There are 12 crystals that contain calcium to choose from, and the one wanted has a Young's modulus of 60.64 GPa, to within 2.00 GPa. Its Young's modulus is found by calculations with PBE+D3(BJ) in VASP 6.6.1, done for one candidate after another.

The following table shows the volume per atom of the candidates, which is known from earlier calculations.

```
candidate	structure	volume per atom (Å³)
CaMgHN	I4_1md	13.0
Ca2BrCl3	P3m1	28.5
Ca2I3Br	P3m1	37.5
CaZnCl4	P2/m	24.3
CaMgH4O4	C2/m	9.3
CaMg2Cl6	C2/m	23.8
CaMgCl4	P2/m	24.8
SrCaH4	P4/nmm	14.5
CaH2	fluorite	12.8
Ca2H2BrCl	P4mm	17.5
CaCdI4	C2/m	37.5
CaCdH4O4	P2/m	10.3
```

Among crystals that contain calcium, the Young's modulus has mostly been found to decrease as the volume per atom becomes larger in earlier results, so this helped decide which candidate to try next.

For the first candidate, CaCdI4, the calculated Young's modulus is 20.42 GPa. The value is too low. The next choice is therefore CaMgCl4, which has a smaller volume per atom of 24.8 Å³, and its result is 28.67 GPa. Since the result is below the target, a crystal with a smaller volume per atom is chosen next. This is SrCaH4, whose volume per atom is 14.5 Å³, and it gives 69.68 GPa. A linear estimate points to a volume per atom of about 16.8 Å³. Among the remaining crystals, Ca2H2BrCl is closest (17.5 Å³). For it, 60.26 GPa is found. The result is within the tolerance, which means this crystal is the answer, found after four runs.